Finding a target band gap among crystals that contain germanium

Using HSE06 in PySCF 2.15.1, the band gap was calculated for one candidate at a time, to find which of 11 crystals that contain germanium reaches 0.550 eV, within 0.020 eV. Structures were relaxed with r2SCAN+rVV10 first, and the properties were then calculated on those fixed structures with a different method. The mean atomic mass of every candidate is already known and is listed below.

<table>
<tr><th>candidate</th><th>structure</th><th>mean atomic mass (u)</th></tr>
<tr><td>Ge7SnSe8</td><td>Cm</td><td>78.7</td></tr>
<tr><td>Ge2As2Te5</td><td>P-3m1</td><td>103.7</td></tr>
<tr><td>Ge4Te2SeS</td><td>Pm</td><td>82.1</td></tr>
<tr><td>Ge2TeSe</td><td>Pmn2_1</td><td>88.0</td></tr>
<tr><td>InGeTe3</td><td>P-31m</td><td>114.0</td></tr>
<tr><td>GeSe</td><td>Pnma</td><td>75.8</td></tr>
<tr><td>GeSn3Se4</td><td>Cmc2_1</td><td>93.1</td></tr>
<tr><td>GeS</td><td>Pnma</td><td>52.3</td></tr>
<tr><td>Ge4TeSe2S</td><td>Pm</td><td>76.0</td></tr>
<tr><td>Ge4TeSeS2</td><td>Pm</td><td>70.2</td></tr>
<tr><td>Ge5Sn3Se8</td><td>Cm</td><td>84.4</td></tr>
</table>

Within crystals that contain germanium, the mean atomic mass and the band gap have mostly moved in opposite directions in earlier results: a higher mean atomic mass, a smaller band gap. That helps decide where to look.

1. Starting with Ge7SnSe8, the calculated band gap is 1.383 eV.
2. Since the value is too high, the next candidate should have a higher mean atomic mass. That is Ge2As2Te5, at 103.7 u, and it yields 0.539 eV.

The search is finished: this is the crystal that was sought, found after two runs.